Calculations with PET-OMat-S in UPET 0.3.1 determine at which pressure the mean nearest-neighbour distance of Fe (bcc) reaches 2.4044 Å within 0.0020 Å. The accessible settings are limited to 0, 2, 4, 6 and 8 GPa.

The first run, at 0 GPa, gives 2.4547 Å. 2 GPa is chosen next because the value is too high and pressure usually brings the atoms closer together. It gives 2.4415 Å.

A linear estimate from the last two runs puts the target at about 7.6 GPa. The nearest setting available is 8 GPa, which gives 2.4048 Å. The target of 2.4044 Å is thus met within tolerance, after three runs.

Below, each run is listed in the order in which it was carried out.

| pressure (GPa) | mean nearest-neighbour distance (Å) |
|---|---|
| 0 | 2.4547 |
| 2 | 2.4415 |
| 8 | 2.4048 |